## Effective electron mass across crystals that contain hafnium: search for a target value

We search 8 crystals that contain hafnium for an effective electron mass of 0.726 mₑ, within 0.020 mₑ, running PBEsol+U in VASP 6.6.1 on a single candidate at each step. All calculations use structures relaxed beforehand with PBEsol.

Earlier calculations give the band gap of each candidate, as listed below.

\begin{tabular}{lrr}
\hline
candidate & structure & band gap (eV) \\
\hline
Zr2HfTiS8 & P-42m & 0.669 \\
Zr2HfTiSe8 & P-42m & 0.295 \\
Ba2HfPbO6 & P4/mmm & 0.534 \\
SrCaHf2O6 & P4/mmm & 3.635 \\
Sr2HfTiO6 & P4/mcc & 3.087 \\
Sr2HfTiO6 & Pmm2 & 2.776 \\
HfO2 & P4\_2/mnm & 3.839 \\
Sr2HfTiO6 & P4/mbm & 2.528 \\
\hline
\end{tabular}

The search draws on earlier results for crystals that contain hafnium, which show that a larger band gap mostly comes with a larger effective electron mass.

We start with SrCaHf2O6, which gives 0.479 mₑ.

To bring the result up toward the target, we choose a larger band gap: HfO2 with 3.839 eV, giving 0.727 mₑ.

This crystal is the one the search looks for, so the search ends here.